The band gap of KF (rock salt) depends on the share of K replaced by Rb, and PBEsol runs in the unnamed code are used to find where it reaches 5.613 eV, within 0.030 eV. The set of permitted settings is limited to 0, 16.7, 66.7, 83.3 and 100 %.

The initial run is made at 0 % and gives 6.153 eV. With the first run at an end of the range and its value too high, only one direction is left to explore. The workflow continues with 16.7 %: 6.040 eV. Drawing a straight line through the last two results puts the target near 80 %. The next run uses 83.3 % and gives 5.689 eV. From the last two runs, a linear estimate places the target at about 98 %. At 100 %, the nearest setting available, the result is 5.626 eV. This value is close enough to the target, and the search stops here.